### Selecting among crystals that contain tin by mean nearest-neighbour distance

One candidate at a time, CHGNet 0.3.0 calculations in the chgnet package give the mean nearest-neighbour distance of 11 crystals that contain tin, until one reaches 2.760 Å within 0.030 Å.

The mean atomic mass of each candidate is already known and is listed below.

| candidate | structure | mean atomic mass (u) |
|---|---|---|
| LiAgSn2 | P-3m1 | 88.06 |
| Si6SnC7 | R3m | 26.52 |
| MgSnO3 | cubic perovskite | 38.20 |
| WSnO5 | Pmn2_1 | 54.65 |
| CaSnO3 | R3m | 41.36 |
| Fe3Sn | Fm-3m | 71.56 |
| Zn2SiSnO6 | R3 | 37.35 |
| BaSn2PbO6 | Pmm2 | 67.79 |
| WSnO5 | I4mm | 54.65 |
| InAg6Sn | Pmm2 | 110.09 |
| Sr2NbSnO6 | P4/mmm | 48.29 |

Earlier results for crystals that contain tin show that those with a higher mean atomic mass mostly have a larger mean nearest-neighbour distance. The search uses this to choose the next candidate. Calculation of Sr2NbSnO6 comes first and gives 2.217 Å. With the value too low, LiAgSn2 follows, with a higher mean atomic mass of 88.06 u. It yields 2.749 Å. This crystal is the one that was looked for, and the search ends after two runs.